The task is to identify, among 13 crystals of space group Pmmm, one with a density of 6.81 g/cm³ within 0.50 g/cm³. Calculations with PBEsol in GPAW 26.7.0 are carried out for one candidate at a time.

The mean atomic mass of each candidate is already known and is listed in the following table.

| candidate | mean atomic mass (u) |
|---|---|
| Ti3NbC4 | 35.57 |
| CsKCa2P2 | 52.35 |
| CoNiIrMo | 101.45 |
| NbCoNiRu | 77.90 |
| Ta3NbW4 | 171.39 |
| Fe2Ni2Pt3Ir | 125.82 |
| HfNi2W | 119.93 |
| NaSc2AgTeSe3 | 73.16 |
| Cs2Pb2Br3Cl3 | 102.63 |
| Sn8Te7S | 117.18 |
| ZrTiSi2 | 48.82 |
| ZnGaCu | 66.22 |
| Ti3VSi4 | 38.36 |

The choice among the candidates draws on earlier results for crystals of space group Pmmm, in which those with a higher mean atomic mass mostly also have a higher density. The search started from HfNi2W, for which the calculated density is 14.21 g/cm³. Because the result is too high, a candidate with a lower mean atomic mass followed, namely ZnGaCu with 66.22 u. The calculated value is 7.02 g/cm³. As this agrees with the target of 6.81 g/cm³, the crystal in question is the one sought, found after two runs.